The aim of this series is to determine at which share of Mg replaced by Ni the lattice parameter c of MgTe (NiAs type) reaches 5.296 Å, within 0.080 Å. Calculations with MACE-MPA-0 in MACE are used to answer this. Only the settings 0, 33.3, 66.7, 83.3 and 100 % are open to calculation in the present work.

The initial run was made at 0 % and produced 6.862 Å. The first run used the setting at one end of the range, and its value came out too high. That leaves only the settings on one side, so 33.3 % is tried next. It gives 6.511 Å. The last step went in the right direction but not far enough, so the next run was made further on, at 66.7 %. It gave 5.765 Å.

A straight line through the last two runs reaches the target at about 88 %. The nearest available setting is 83.3 %, which gave 5.560 Å. The direction of the last step was correct, but its size was not sufficient. Proceeding further to 100 % gave 5.347 Å. The tolerance is met, and the search is accordingly closed.